**Target density of Bi2TeO2 (I4/mmm) and the biaxial strain in the (100) plane that yields it**

Calculations with PET-OMAD-S in UPET determine at which biaxial strain in the (100) plane the density of Bi2TeO2 (I4/mmm) comes to 9.46 g/cm³ within 0.02 g/cm³. The available settings are limited to 0, +0.8, +1.6 and +2.4 %.

At 0 %, the first calculation yields 9.67 g/cm³. The current value is too high. Since stretching a crystal usually lowers its density, the next run uses +1.6 % and gives 9.51 g/cm³. A straight line through the last two runs reaches the target at about +2.10 %. The nearest available setting is +2.4 %, which gives 9.43 g/cm³. The search ends without a match. The neighbouring settings +1.6 % and +2.4 % bracket the target of 9.46 g/cm³, yet both results lie outside the tolerance. +2.4 % comes closest, at 9.43 g/cm³, and a straight line between the two results crosses the target near +2.10 %.